We seek the share of Se replaced by S at which NbCrSe4 (single layer) attains a lattice parameter b of 5.67 Å, within 0.01 Å, using PBEsol calculations in GPAW. Calculations are, however, available only at 0, 25, 50, 75 and 100 %, so the answer must be drawn from these settings alone.

We begin at 75 %, which gives 5.63 Å. The result lies below the target, but one run cannot indicate the direction to move. A second run at 50 % gives 5.67 Å. The target of 5.67 Å is thereby met to within the tolerance, and the search stops here.